# Tuning the biaxial strain in the (0001) plane to reach a chosen volume per atom for Ir3RuO8 (R-3)

We wanted to find the biaxial strain in the (0001) plane at which the volume per atom of Ir3RuO8 (R-3) came to 9.61 Å³, within 0.02 Å³, and answered this with PBE calculations in VASP 6.6.1. Runs could be carried out only at -2.4, -1.6, -0.8 and 0 %, so the search was restricted to these settings.

A first run was made at −0.8 %. It gave 9.81 Å³.

Given a value that was too high, and given that stretching a crystal usually gives it more volume, the search moved to −2.4 %. The calculation returned 9.61 Å³. The value was within the tolerance of the target, which ended the search.